## Screening films with (11-20) faces for a prescribed surface energy

The aim is to find, among 14 films with (11-20) faces, a crystal whose surface energy equals 1.61 J/m² to within 0.04 J/m². Candidates are evaluated successively by PET-MAD-S 1.6 calculations with UPET 0.3.1.

The following table gives the mean nearest-neighbour distance of the candidates, taken from previous calculations.

| candidate | crystal structure | film | mean nearest-neighbour distance (Å) |
|---|---|---|---|
| Pb4SeS3(11-20) | R-3m | 8.4 Å | 2.75 |
| AlAgS2(11-20) | P3m1 | 8.7 Å | 2.33 |
| CaLiGaAs2(11-20) | P3m1 | 4.2 Å | 2.49 |
| Ga2SiTe(11-20) | P3m1 | 6.2 Å | 2.46 |
| GaInP2(11-20) | P3m1 | 4.0 Å | 2.35 |
| Cd3SeS2(11-20) | P3m1 | 6.4 Å | 2.51 |
| Zn3Hg2SeS4(11-20) | R3m | 7.9 Å | 2.36 |
| ZnAl4Pd(11-20) | R-3m | 4.2 Å | 2.49 |
| AlIn4As5(11-20) | R3m | 8.5 Å | 2.56 |
| GaBSbAs(11-20) | R3m | 3.8 Å | 2.15 |
| CaZnO2(11-20) | R-3m | 4.8 Å | 2.11 |
| K4BeAsP(11-20) | R3m | 8.5 Å | 2.68 |
| Mg4CdSe5(11-20) | R3m | 6.4 Å | 2.53 |
| CdHgSeS(11-20) | P3m1 | 6.4 Å | 2.50 |

Within films with (11-20) faces, a larger mean nearest-neighbour distance has mostly been found together with a lower surface energy in previous results, and this observation informs which candidate is examined next.

1. For the first candidate, K4BeAsP(11-20), the calculation yields 0.37 J/m².
2. With the result too low, CaZnO2(11-20) is selected for its smaller mean nearest-neighbour distance (2.11 Å). Its calculated value is 1.63 J/m².

Its result meets the target of 1.61 J/m², so this is the crystal that was looked for.